# Finding the strain along [111] under uniaxial stress at which KNbO3 (cubic perovskite) reaches a target volume per atom

Question: what strain along [111] under uniaxial stress gives KNbO3 (cubic perovskite) a volume per atom of 12.896 Å³, within 0.010 Å³? The runs below use r2SCAN as implemented in VASP. I can run calculations only at the following settings: -1.2, 0, +1.2 and +2.4 %.

I start at 0 % and obtain 12.762 Å³.

Result so far: too low. It is known that stretching a crystal usually gives it more volume, which points to +1.2 %. That run gives 12.831 Å³.

Fitting a straight line to the last two runs, I expect the target near +2.3 %. The run at +2.4 %, the nearest option, gives 12.899 Å³.

This meets the target within the tolerance, which ends the search after three runs.